The question was which of 16 silver-doped crystals had a change in volume per atom of 1.701 %, within 0.100 %. We calculated the change in volume per atom one candidate at a time, with r2SCAN in the unnamed plane-wave code.

We started from earlier results. The table gives the distance to the site's neighbours for each candidate.

| candidate | crystal structure | defect | mean distance to neighbours (Å) |
|---|---|---|---|
| Si3SnO8 | Immm | Ag-doped, cell of 48 atoms | 2.0215 |
| Zn2GaCuS4 | I-42m | Ag-doped, cell of 32 atoms | 2.4731 |
| CdCu2SiS4 | Pmn2_1 | Ag-doped, cell of 32 atoms | 2.5367 |
| YPtSb | half-Heusler | Ag-doped, cell of 48 atoms | 2.9004 |
| ZnGa2S4 | P-42m | Ag-doped, cell of 28 atoms | 2.4743 |
| Al6Ni3PtRu2 | P4/mmm | Ag-doped, cell of 48 atoms | 2.7794 |
| CdHgTeS | R3m | Ag-doped, cell of 28 atoms | 2.6662 |
| ZnTe | wurtzite | Ag-doped, cell of 36 atoms | 2.7385 |
| GaCuTe2 | I-42d | Ag-doped, cell of 40 atoms | 2.7416 |
| FeNiSb | R3m | Ag-doped, cell of 24 atoms | 2.6839 |
| KZnF3 | cubic perovskite | Ag-doped, cell of 40 atoms | 2.1692 |
| In3Au4Sn3 | P3m1 | Ag-doped, cell of 30 atoms | 2.8671 |
| Pt2Si | I4/mmm | Ag-doped, cell of 24 atoms | 2.7307 |
| LaAu | Cmcm | Ag-doped, −0.5% biaxial strain in the (001) plane, cell of 24 atoms | 3.1919 |
| MgGeO3 | R-3 | Ag-doped, cell of 40 atoms | 2.2379 |
| MgZn5O6 | Cm | Ag-doped, cell of 36 atoms | 2.2150 |

Earlier results for silver-doped crystals showed a pattern. Those with a larger distance to the site's neighbours mostly had a smaller change in volume per atom. This guided the choice. The search began with Ag-doped LaAu, which gave 0.243 %. That was too low. So a crystal with a smaller distance to the site's neighbours came next: Ag-doped Al6Ni3PtRu2, with 2.7794 Å. It gave 0.601 %. Below the target. A crystal with a smaller distance to the site's neighbours was needed. We took Ag-doped ZnGa2S4 (2.4743 Å), which gave 1.757 %. This crystal met the target of 1.701 %. The search ended.